For Bi3SbTe3S3 (single layer), the biaxial strain in its plane was sought at which the band gap equals 0.64 eV to within 0.01 eV, using GPAW with PBE. Calculations are available only at -2, -1, 0, +1 and +2 %.

Starting at 0 % gave 0.79 eV. A value above the target was obtained, and one run alone gives no direction, so +1 % was tried next, with the result 0.72 eV. From a straight line through the last two points, the target is expected at approximately +2.1 %, so the nearest available setting, +2 %, was used next, giving 0.64 eV. With this result inside the tolerance, the search was concluded after three runs.

The following table collects every run described in this section, ordered as they were made.

```
strain (%)	band gap (eV)
0	0.79
1	0.72
2	0.64
```